## Finding the biaxial strain in the (001) plane that gives CdF2 (fluorite) its wanted mean nearest-neighbour distance

For CdF2 (fluorite), we search for the biaxial strain in the (001) plane that brings the mean nearest-neighbour distance to 2.366 Å, within 0.002 Å. Each run uses AM05 in SIESTA. Only the settings -1.6, -0.8, 0, +0.8 and +1.6 % are available for a run, and the search stays within them.

The first run, at 0 %, gives 2.349 Å.

At this point the value is too low. The next run uses +0.8 %, because stretching a crystal usually moves its atoms apart, and it gives 2.357 Å.

A linear estimate gives about +1.70 %. Since +1.6 % is the nearest available setting, we run it and get 2.365 Å.

This meets the target of 2.366 Å within the tolerance, after three runs in total.